### A target band gap among crystals of space group Pm

The question here is which of 9 crystals of space group Pm has a band gap of 2.20 eV, within 0.06 eV. We calculate the band gap for one candidate at a time, using PBEsol in SIESTA 5.4.2. The crystal structures had been relaxed with PBE before these calculations.

Each candidate's mean atomic mass is already available and is shown in the table.

```
candidate    mean atomic mass (u)
HfSi3Pb2N8                     56
TaNbSe5                        96
Si16Ge2SnPb                    46
TaNbS5                         62
ScAl2InN4                      34
Y4Ga3BN8                       43
TaNbO5                         51
ZnSn5Se5S                      90
PdPtSiGe                      101
```

In crystals of space group Pm, as earlier results show, the band gap mostly decreases as the mean atomic mass becomes higher. This served as our guide in the search.

1. For TaNbO5, the first candidate, the calculated band gap is 1.55 eV.
2. The last result falls short, so we go to Y4Ga3BN8, where the mean atomic mass is lower (43 u). The calculation gives 0.49 eV.
3. The result for Y4Ga3BN8 moved away from the target, against the rule of thumb, so the mean atomic mass is not all that counts. We continue the search. Since the value is too low, the next choice is ScAl2InN4, with a lower mean atomic mass of 34 u. Its result is 2.16 eV.

This crystal therefore meets the requirement, which completes the search after three runs.